Task: among 9 crystals that contain lead, find one with a minimum direct gap of 0.55 eV, within 0.08 eV. Method: r2SCAN. Program: VASP 6.6.1. One candidate per run. These calculations start from structures relaxed with another method, PBE.

Each candidate's mean atomic mass is already available:

| candidate | mean atomic mass (u) |
|---|---|
| Sr2HfPbO6 (I4/m) | 65.69 |
| Rb2SrPbBr6 (P2_1/c) | 94.52 |
| MgPbS2 (R3m) | 73.91 |
| ScTaPb2O6 (Amm2) | 73.63 |
| KPb2IO6 (Fm-3m) | 67.64 |
| SnPbTeS (Cm) | 121.39 |
| Sc2ZrPbO6 (Pmn2_1) | 48.43 |
| MgPbTeSe (R3m) | 109.52 |
| ZrHfPb2O6 (Cm) | 78.01 |

For crystals that contain lead, earlier results link mean atomic mass and minimum direct gap. A higher mean atomic mass mostly comes with a smaller minimum direct gap. The choice below follows this.

The search starts with ZrHfPb2O6. Result: 3.50 eV. Too high. So the next candidate has a higher mean atomic mass. This is SnPbTeS, at 121.39 u. Result: 0.54 eV. This crystal meets the target. The search is complete.